Using MACE-MPA-0 in MACE, we search for the pressure at which the mean nearest-neighbour distance of NaLaHf2O6 (P4/mmm) equals 2.1760 Å within 0.0020 Å. The available settings are limited to 0, 3, 6 and 9 GPa.

The first run, at 0 GPa, gives 2.2103 Å. So far the result is too high, and pressure usually brings the atoms closer together. The search therefore moves to 6 GPa, giving 2.1862 Å. The last two runs, joined by a straight line, point to about 8.5 GPa. The nearest setting available is 9 GPa, which gives 2.1754 Å. The result meets the target of 2.1760 Å within tolerance, and the search is complete.

Summary of all runs so far, in the order they were made:

```
pressure (GPa)  mean nearest-neighbour distance (Å)
0                                            2.2103
6                                            2.1862
9                                            2.1754
```